### A target ionisation energy among films with (100) faces

This search looks through 11 films with (100) faces for an ionisation energy of 3.4 eV, within 0.1 eV. I ran PBE calculations in Quantum ESPRESSO for one candidate after another. The table below gives the band gap of each candidate, taken from earlier calculations.

```
candidate       crystal structure    film  band gap (eV)
InTe(100)                  I4/mcm   8.6 Å            0.7
MgCd4TeS4(100)              I-4m2   4.3 Å            1.6
AlPO4(100)                    I-4  10.2 Å            3.8
AlGa2As2P(100)               Imm2   8.0 Å            1.2
TlBiSeS(100)                 C2/m   7.5 Å            0.9
SrSnN2(100)                P4/nmm   4.0 Å            0.5
YTaO4(100)                   P2_1   5.2 Å            3.0
GeSe2(100)                   Fdd2  12.7 Å            1.2
TiGeO4(100)               P-42_1m   4.6 Å            2.9
AlGa4P5(100)                  I-4  17.4 Å            1.2
Al3AsP2(100)               Pmn2_1   7.9 Å            1.3
```

Among films with (100) faces, earlier results indicate that a larger band gap usually comes with a higher ionisation energy. This tells me which candidate to try.

My first calculation was for InTe(100). It gave 5.1 eV.

Since the value exceeds the target, I took SrSnN2(100), whose band gap is smaller at 0.5 eV. The result was 3.5 eV.

This is the crystal the search was meant to find, and no further candidates need checking.